## LaI2 (single layer): adjusting biaxial strain in its plane to obtain a required mean nearest-neighbour distance

The aim is to find the biaxial strain in its plane at which LaI2 (single layer) attains a mean nearest-neighbour distance of 3.3738 Å (tolerance 0.0030 Å). Calculations with PBEsol in GPAW are used to answer this. Only the settings 0, +0.8, +1.6 and +3.2 % are accessible to the calculations.

The run at 0 % returns 3.3222 Å.

At this stage the result is too low. It is known that stretching a crystal usually moves its atoms apart. The search therefore moves to +0.8 %, where the value is 3.3347 Å.

A linear estimate from the last two results places the target near +3.30 %. At +3.2 %, the closest setting available, the value is 3.3754 Å.

The target is thereby reached within the tolerance, which ends the search after a total of three runs.